Memo: which of the crystals of space group C2/c meets the wanted formation energy

I am looking for a crystal among 11 crystals of space group C2/c whose formation energy is -2.84 eV/atom, give or take 0.10 eV/atom. Each candidate is calculated separately with r2SCAN in VASP.

For each candidate, the mean nearest-neighbour distance is known from earlier calculations:

| candidate | mean nearest-neighbour distance (Å) |
|---|---|
| YSc2In2N5 | 2.2644 |
| LiNbO3 | 1.9363 |
| MgSi2SnO6 | 1.7335 |
| Hf2N2O | 2.0767 |
| NiP2 | 2.1928 |
| Ti3CN2 | 2.1175 |
| NaMgBO3 | 1.6783 |
| MgSiO3 | 1.6947 |
| CsAlS2 | 2.6121 |
| GaCuW2O8 | 1.8837 |
| Ag2Au | 2.9027 |

Among crystals of space group C2/c, a larger mean nearest-neighbour distance has mostly gone with a higher formation energy in earlier results, so I chose the next candidate on that basis.

1. First run: Hf2N2O, giving -2.52 eV/atom.
2. Above the target, so next comes LiNbO3, whose mean nearest-neighbour distance is smaller at 1.9363 Å. It gives -2.80 eV/atom.

This is the crystal I was looking for, so the search ends here.